### Searching crystals that contain phosphorus for a target maximum zone-centre phonon frequency without LO shift

We want to find, among 13 crystals that contain phosphorus, one with a maximum zone-centre phonon frequency without LO shift of 381 cm⁻¹, give or take 20 cm⁻¹. Candidates are calculated one after another with PET-OMat-S in UPET 0.3.1. The mean nearest-neighbour distance of each candidate is already known from earlier calculations and is listed below.

| candidate | mean nearest-neighbour distance (Å) |
|---|---|
| In4BiSb2P (Pmm2) | 2.794 |
| Al4PN3 (Amm2) | 1.975 |
| Ga4Sb4As3P5 (Cm) | 2.490 |
| Al4SbAs2P (Pm) | 2.467 |
| Al2AsP (P3m1) | 2.413 |
| AgPO3 (R-3) | 1.854 |
| GaIn4Sb3P2 (R3m) | 2.652 |
| Al3AsP2 (P3m1) | 2.399 |
| InB5P6 (Cm) | 2.009 |
| NaCrP2S7 (C2) | 2.167 |
| Ga2In2SbP3 (Cm) | 2.480 |
| CrNiP2 (P-3m1) | 2.311 |
| Al2GaIn2P5 (C2) | 2.421 |

In earlier work on crystals that contain phosphorus, the maximum zone-centre phonon frequency without LO shift has generally been lower where the mean nearest-neighbour distance is larger, so we pick candidates with that in mind.

We start with Ga2In2SbP3, which gives 331 cm⁻¹.

Since the value is too low, a crystal with a smaller mean nearest-neighbour distance comes next. That is Al2AsP, at 2.413 Å, and it yields 404 cm⁻¹.

The last two results, taken on a straight line, reach the target at a mean nearest-neighbour distance of approximately 2.434 Å. The candidate closest to this value is Al2GaIn2P5 (2.421 Å), for which the result is 420 cm⁻¹.

With Al2GaIn2P5, the result moves further from the target rather than closer, so the mean nearest-neighbour distance alone cannot guide the search. We keep going. Since the value is too high, a crystal with a larger mean nearest-neighbour distance comes next. That is Al4SbAs2P, at 2.467 Å, and it yields 391 cm⁻¹.

That makes this the crystal we were after, and the search is complete.